Which of the crystals of four elements has the maximum zone-centre phonon frequency without LO shift we want

Our task is to find, among 10 crystals of four elements, a crystal with a maximum zone-centre phonon frequency without LO shift of 273 cm⁻¹, within 20 cm⁻¹. Each candidate gets its own PET-OMat-S calculation in UPET.

We know the volume per atom of every candidate from earlier calculations. The table shows them.

```
candidate    structure  volume per atom (Å³)
MgCdHg3Se5        Imm2                  29.8
TaNb2CN2          Amm2                  11.2
ZrHfAlFe         F-43m                  17.0
AlB3As2P2          R3m                  14.7
CoNi2IrSi4          Pm                  12.8
Ba2TaBiS6          R-3                  26.7
Ta2NbPO10           Pm                  13.4
Mg2Be2TeSe3        R3m                  23.5
MgPb2SeS2        P-3m1                  24.7
Ca2MgHgPd         Imm2                  25.6
```

If we look at earlier results for crystals of four elements, a larger volume per atom mostly comes with a lower maximum zone-centre phonon frequency without LO shift. We choose the next candidate with that in mind.

Our first calculation, for TaNb2CN2, gives a maximum zone-centre phonon frequency without LO shift of 631 cm⁻¹. Since we're above the target, we try ZrHfAlFe, with its larger volume per atom of 17.0 Å³. It gives 279 cm⁻¹. Here we find it: this is the crystal we are after.